I look for a band gap of 1.032 eV, within 0.100 eV, among 11 crystals that contain oxygen. The calculations are done with PBE in GPAW, one crystal at a time. For the structures I relied on a prior relaxation with LDA, a separate method from the one behind these numbers. The table below lists the mean atomic mass of each candidate, which is already known.

| candidate | structure | mean atomic mass (u) |
|---|---|---|
| GeO2 | I4/mmm | 34.88 |
| ZrHf2TiO8 | Amm2 | 52.01 |
| WO3 | P-42_1m | 57.96 |
| Lu2Si3O9 | P6_3/mcm | 41.30 |
| ZrGe2O6 | C222 | 36.94 |
| TaAlSi2O8 | I-4m2 | 32.67 |
| Mg2ZnCdO4 | P3m1 | 36.30 |
| Li2TaNbO6 | C2/m | 38.37 |
| RbKSn2O3 | R-3m | 58.57 |
| SiO2 | P4_2/mnm | 20.03 |
| ZrTiCd2S2O4 | I4mm | 49.20 |

Earlier results for crystals that contain oxygen show that those with a higher mean atomic mass mostly have a smaller band gap. I use this to guide my choice.

My first choice is GeO2, with a result of 2.451 eV. Too high, then. I move to Lu2Si3O9, whose mean atomic mass is higher at 41.30 u, and get 4.620 eV. This goes against the rule of thumb: Lu2Si3O9 takes me further from the target. So the mean atomic mass is not the whole story, and I keep going. Since the value lies above the target, I choose a crystal with a higher mean atomic mass. This is RbKSn2O3 (58.57 u), which gives 0.909 eV. From a linear estimate based on the last two results, the target should lie near a mean atomic mass of 58.00 u. The closest remaining candidate is WO3 (57.96 u). It gives 1.095 eV. This is close enough to the target of 1.032 eV, so I stop here with this crystal after four runs.